At which share of Se replaced by S does the band gap of InCuSe2 (I-42d) reach 0.23 eV, within 0.02 eV? Calculations with r2SCAN+D3(BJ) in the unnamed code are used to find out. Runs can be done only at 25, 50, 75 and 100 %, and at no other settings.

First up is 50 %, giving 0.29 eV. The value is too high so far. One run is not enough to tell which direction helps, so we try 25 % next, which gives 0.19 eV. This one has no exact answer. 25 % and 50 % sit next to each other and their results enclose 0.23 eV, but both are outside the tolerance. 25 % gives the closest value, 0.19 eV. Drawing a straight line between the two results, the target would be reached at around 35 %.